Task: among 11 crystals of space group C2, find one whose effective electron mass is 0.449 mₑ, within 0.040 mₑ. The effective electron mass comes from r2SCAN+D3(BJ) calculations in the unnamed code, done one at a time. Previous calculations provide the band gap for all candidates:

| candidate | band gap (eV) |
|---|---|
| ScPSe2S2 | 1.27 |
| MgHfSi2O7 | 5.55 |
| AlGa2In3P6 | 1.73 |
| AsSe2 | 1.31 |
| AlGa2In3As6 | 0.70 |
| GaAg2BSe2S2 | 1.75 |
| MgSi2GeO7 | 5.06 |
| Al2Ga2GeSb2Te | 1.01 |
| TeSe11 | 0.97 |
| In2Cu2SeS3 | 0.34 |
| AlGa2In3Sb6 | 0.42 |

Among crystals of space group C2, a larger band gap mostly goes with a larger effective electron mass, according to earlier results. The search uses this as a guide. AlGa2In3P6 is calculated first. The result is 0.147 mₑ. The value lies below the target, so the next candidate needs a larger band gap. GaAg2BSe2S2, with 1.75 eV, gives 0.179 mₑ. The result is below the target. A crystal with a larger band gap is next, MgSi2GeO7 at 5.06 eV, and it gives 0.439 mₑ. This crystal is the one that was looked for, and the search ends after three runs.